Which of 12 crystals of space group Imm2 that contain sulfur has a volume per atom of 18.802 Å³, within 0.300 Å³? We answer this by calculating the volume per atom with PBE in VASP 6.6.1, one candidate after the other.

For every candidate, the mean atomic mass is known beforehand and given below.

| candidate | mean atomic mass (u) |
|---|---|
| Zn2CdTeS2 | 72.48 |
| LiInCuS3 | 46.91 |
| Zn5Te2SeS2 | 72.52 |
| Na2Bi2SO3 | 68.00 |
| NbPtSe2S2 | 85.01 |
| Ge5Se2S3 | 61.73 |
| Na2Bi2SeS3 | 79.89 |
| Sr2PtS2O2 | 66.63 |
| NaGaCuS3 | 42.07 |
| Cd4Hg4TeSe4S3 | 111.98 |
| Cd2HgS3 | 86.93 |
| In2GeTe2S2 | 88.80 |

Among crystals of space group Imm2 that contain sulfur, a higher mean atomic mass has mostly gone with a larger volume per atom in earlier results, and the search uses this to choose the next candidate. Our first calculation, for Sr2PtS2O2, gives a volume per atom of 19.197 Å³. Too high, so we choose a lower mean atomic mass. The next candidate is Ge5Se2S3 (61.73 u), which gives 21.675 Å³. Here the rule of thumb fails: the result for Ge5Se2S3 lies further from the target. The mean atomic mass is only part of the picture, and the search continues. Since the value is too high, we pick LiInCuS3, whose mean atomic mass is lower at 46.91 u. The calculation gives 19.255 Å³. Drawing a straight line through the last two results, we expect the target near a mean atomic mass of 44.14 u. The closest remaining candidate is NaGaCuS3 at 42.07 u, which gives 18.723 Å³. This is the crystal the search was looking for.